The search concerns which of 14 crystals that contain gold has an effective electron mass of 0.89 mₑ to within 0.03 mₑ. Candidates are evaluated one by one using PBE in VASP 6.6.1. The following table lists the candidates together with their band gap, taken from earlier calculations.

```
candidate   structure  band gap (eV)
LiAuCl2          P3m1            1.3
KAu2Br3          Cmcm            2.5
NbAu3Se2S2       Cmm2            0.4
AuSn2SbO6        Pmm2            0.5
CsLiAu2S2        C2/m            2.0
CsAu2Cl3         Cmcm            1.9
AgAuSe           Cmme            1.4
AlAuS2       P6_3/mmc            1.7
Cs5AuSb2         R-3m            0.7
InTl2AuCl6      P-3m1            2.1
YTl2AuCl6       Fm-3m            2.1
Rb3AuO2          R-3c            1.9
CsCuAuI3         Ama2            1.1
Li3AuO2          R-3c            3.1
```

Candidates are selected on the basis that, for crystals that contain gold, earlier results mostly link a larger band gap with a larger effective electron mass.

Calculation of the first candidate, Li3AuO2, gives 0.94 mₑ. As the result is too high, KAu2Br3 is calculated next, its band gap of 2.5 eV being smaller. It yields 0.88 mₑ. This result is within the tolerance, so this crystal was identified as the one sought.